Using the chgnet package and CHGNet 0.3.0, we sought the biaxial strain in the (10-10) plane at which the density of Ba2TaBiO6 (R-3) comes to 7.68 g/cm³, with a tolerance of 0.02 g/cm³. The possible settings are -3, -1.5, 0, +1.5 and +3 %, and no others.

Starting at 0 %, we obtain 7.75 g/cm³. Because stretching a crystal usually lowers its density, a result that is too high points to +3 %. That run gives 7.59 g/cm³.

From a straight line through the last two runs, the estimate is +1.3 %. The run at +1.5 %, nearest to it, gives 7.68 g/cm³. This lies close enough to the target of 7.68 g/cm³, and the search is complete after three runs.